Goal: a mean nearest-neighbour distance of 2.786 Å for Ti (hcp), within 0.004 Å, by choosing the pressure. Method: r2SCAN, run in the unnamed plane-wave code. Runs are available only at 0, 3, 6, 9 and 12 GPa.

We begin at 0 GPa. The result is 2.873 Å. So far the value is too high. We know that pressure usually brings the atoms closer together. The search therefore moves to 6 GPa. The result is 2.827 Å. A straight line through the last two runs reaches the target at about 11.3 GPa. The nearest available setting is 12 GPa. It gives 2.787 Å. The target was 2.786 Å. This result lies within the tolerance, so we stop after three runs.